At which biaxial strain in the (001) plane does the mean nearest-neighbour distance of Cs2CdPbCl6 (P4/mmm) come to 2.8565 Å, within 0.0010 Å? This was determined from PBEsol calculations in VASP 6.6.1. Within this study, runs can be made at -0.5, 0, +0.5 and +1 % and at no other setting.

Our initial setting of -0.5 % gives 2.8534 Å. At this stage the result was too low. It is known that stretching a crystal usually moves its atoms apart, so +0.5 % was chosen next, giving 2.8645 Å. The linear estimate from the last two runs is about -0.22 %. Choosing the nearest setting, 0 %, gives 2.8589 Å. The search ended without a match. Although the target of 2.8565 Å falls between the results for -0.5 % and 0 %, which are adjacent settings, both lie outside the tolerance. Of the two, 0 % comes closest (2.8589 Å). A straight line between them reaches the target at roughly -0.22 %.